The task is to find, among 10 crystals of space group C2/m, a crystal whose mean nearest-neighbour distance is 2.641 Å to within 0.040 Å. Candidates are computed one by one with PBEsol in the unnamed plane-wave code.

The mean atomic mass is already known for every candidate and is listed below.

```
candidate      mean atomic mass (u)
BaAuO2                         91.6
Zr2Ti2SiGe                     63.1
Sr2CaMgCu4As4                  66.1
Si2Ge                          42.9
Na2CO3                         17.7
Sr2CaMgCu4P4                   51.5
LaGaO3                         51.3
Sr2CaMgCu4Sb4                  81.7
MgHg2                         141.8
HfMoO5                         50.6
```

Earlier results for crystals of space group C2/m show that those with a higher mean atomic mass mostly have a larger mean nearest-neighbour distance. This guides the choice of the next candidate.

We start with Sr2CaMgCu4P4, whose mean nearest-neighbour distance comes out as 2.528 Å. To bring the value up, we pick Zr2Ti2SiGe, whose mean atomic mass of 63.1 u is higher. This yields 2.634 Å. Since the result lies within the tolerance, this is the crystal sought and no further candidates need checking.